The task: find, among 15 crystals of three elements, a crystal whose longitudinal speed of sound is 2.5 km/s within 0.2 km/s. We run MACE-MPA-0 in MACE 0.3.16, one candidate at a time.

This table gives the known mean atomic mass for every candidate.

```
candidate	mean atomic mass (u)
TaFeO4 (P2_1/c)	50.13
Cs2PtH6 (Fm-3m)	51.88
Si7GeSn2 (Cm)	50.66
GaAuS2 (P3m1)	82.70
WMoO6 (Cmmm)	46.97
SrMgO4 (P2_1/c)	29.32
Na5InSe4 (P2_1/m)	54.57
W5Si7Ge3 (Fmm2)	88.91
Si5Sn2C (Cmm2)	48.73
In8AuPd (C222)	122.20
ReMo2O9 (P-3m1)	43.51
Si2SnN4 (Pm)	32.99
Cs4SeS (R-3m)	107.11
Ta3Nb2C5 (Cm)	78.87
Ca2MgS3 (Immm)	33.44
```

The choice follows a trend seen for crystals of three elements. Earlier results show that a higher mean atomic mass mostly comes with a lower longitudinal speed of sound.

The first calculation, for Ta3Nb2C5, gives a longitudinal speed of sound of 6.2 km/s. Too high. We move to a higher mean atomic mass and take In8AuPd, with 122.20 u, which gives 2.5 km/s. This is the crystal we were after, found after two runs.